The question is which of 11 crystals that contain ruthenium has a density of 13.003 g/cm³, within 0.200 g/cm³. We calculate the density for one candidate at a time, with r2SCAN in VASP. For every candidate, the mean atomic mass is known beforehand. It is given in the following table.

| candidate | structure | mean atomic mass (u) |
|---|---|---|
| TiAlRu2 | Heusler | 69.25 |
| TaNb2Ru9 | Cmmm | 106.37 |
| Ru2W | cubic Laves | 128.66 |
| Al2FeRuO6 | C2/m | 30.69 |
| RuB2 | Pmmn | 40.90 |
| Al7Cu2Ru5 | P4/mmm | 58.67 |
| RuMoSi | half-Heusler | 75.03 |
| Zr2AlRu3 | P-3m1 | 85.44 |
| Ni3Pd2PtRu2 | Pmm2 | 98.27 |
| TiAlRhRu | P4mm | 69.71 |
| AgRu5WMo | Amm2 | 111.63 |

The choice is guided by earlier results for crystals that contain ruthenium. In those, crystals with a higher mean atomic mass mostly show a higher density.

1. We start with Al2FeRuO6 and obtain a density of 4.197 g/cm³.
2. The result is below the target. We therefore choose a candidate with a higher mean atomic mass, namely AgRu5WMo (111.63 u), and obtain 12.892 g/cm³.

This crystal is therefore the one we were looking for, and the search ends after two runs.